The task: among 15 tellurium-doped crystals that contain antimony, find one with a substitution energy of 0.6 eV, within 0.1 eV. Each candidate is calculated in turn with PET-OMat-S in UPET.

The distance to the site's neighbours of every candidate is known from earlier calculations. Here they are.

```
candidate    crystal structure                      defect  mean distance to neighbours (Å)
SrLiSb                    Pnma  Te-doped, cell of 24 atoms                             3.34
SrMgCuSb2                 P3m1  Te-doped, cell of 30 atoms                             2.98
AlGa2SbAs2                P3m1  Te-doped, cell of 24 atoms                             2.76
Al2Ga2SbAs3               Pmm2  Te-doped, cell of 32 atoms                             2.74
In2SbAs                  P-4m2  Te-doped, cell of 32 atoms                             2.99
AlBSb2                    P3m1  Te-doped, cell of 36 atoms                             2.61
Li2AgSb                   Cmcm  Te-doped, cell of 32 atoms                             3.06
Ga4CdSb4Se                 R3m  Te-doped, cell of 30 atoms                             2.80
Ga3SbAsP                  P3m1  Te-doped, cell of 24 atoms                             2.72
SbO2                      C2/c  Te-doped, cell of 36 atoms                             2.05
In2SbP                    P3m1  Te-doped, cell of 36 atoms                             2.92
Ir2SbAsS2                 P2_1  Te-doped, cell of 24 atoms                             2.56
KCdSb                   P4/nmm  Te-doped, cell of 24 atoms                             3.20
In4SbAsP2                   Cm  Te-doped, cell of 32 atoms                             2.92
Ga2InSb2As                P3m1  Te-doped, cell of 24 atoms                             2.87
```

Among tellurium-doped crystals that contain antimony, a larger distance to the site's neighbours mostly goes with a lower substitution energy. Earlier results show this. We use it to pick the next candidate.

Candidate one is Te-doped In2SbP. Its calculated substitution energy is −0.6 eV.

That is too low. So a crystal with a smaller distance to the site's neighbours comes next: Te-doped Ir2SbAsS2, whose distance to the site's neighbours is 2.56 Å. It gives 0.5 eV.

The result matches 0.6 eV within the tolerance. The search among the crystals stops here.